## The volume per atom of crystals that contain selenium and the search for a target value

This section identifies which of 8 crystals that contain selenium has a volume per atom of 25.215 Å³, within 0.300 Å³. We calculated candidates one by one with PET-MAD-S 1.6+D3(BJ) in UPET 0.3.1.

For each candidate, the table gives the known mean atomic mass.

```
candidate     structure  mean atomic mass (u)
Ga2TeSe            P3m1                 86.50
BiSbTe2Se          C2/m                132.98
Ca3Se2S            P3m1                 51.71
BeSe        zinc blende                 43.99
SnSeS                Cm                 76.58
Sb4Te3Se2S           Cm                105.98
Mo2Te3Se           P3m1                108.95
In4Te2SeS            Cm                103.19
```

Among crystals that contain selenium, a higher mean atomic mass mostly goes with a larger volume per atom, according to earlier results. This trend guided the search.

The first candidate is Sb4Te3Se2S. Its volume per atom is 29.552 Å³. The value is too high. The next candidate, SnSeS, has a lower mean atomic mass of 76.58 u and gives 24.547 Å³. A straight line through the last two results puts the target at a mean atomic mass of about 80.50 u. Of the remaining candidates, Ga2TeSe comes nearest (86.50 u). It gives 27.293 Å³. The search ended without a match. From the results so far and the search rule, the wanted crystal should have a mean atomic mass between 76.58 u and 86.50 u. None of the untried candidates lies in this range. The closest result was that of SnSeS, with 24.547 Å³.